Calculations in VASP with BLYP give the density of one candidate at a time. The search covers 15 crystals of space group Pm-3m. The target is 2.7 g/cm³, within 0.5 g/cm³.

The table lists the known mean atomic mass of each candidate:

| candidate | mean atomic mass (u) |
|---|---|
| W | 183.8 |
| B | 10.8 |
| Rb | 85.5 |
| Mo | 96.0 |
| Pb | 207.2 |
| Mn | 54.9 |
| Bi | 209.0 |
| Ta | 180.9 |
| Ca3AsP | 45.2 |
| Zr | 91.2 |
| Hf | 178.5 |
| Al | 27.0 |
| Lu | 175.0 |
| Rh | 102.9 |
| Ba | 137.3 |

A rule from earlier results applies to crystals of space group Pm-3m. Those with a higher mean atomic mass mostly have a higher density. So the mean atomic mass guides the choice.

The first candidate is Pb. Its density comes out at 9.2 g/cm³.

Above target, so the search turns to a lower mean atomic mass. Rh has 102.9 u and gives 9.9 g/cm³.

Rh did not follow the trend. Its result lies further from the target. Clearly mean atomic mass is only part of the picture. The search goes on. Since the result is too high, the search moves to a lower mean atomic mass. The candidate B, whose mean atomic mass is 10.8 u, gives 2.6 g/cm³.

It meets the tolerance. This crystal is the answer, found after three runs.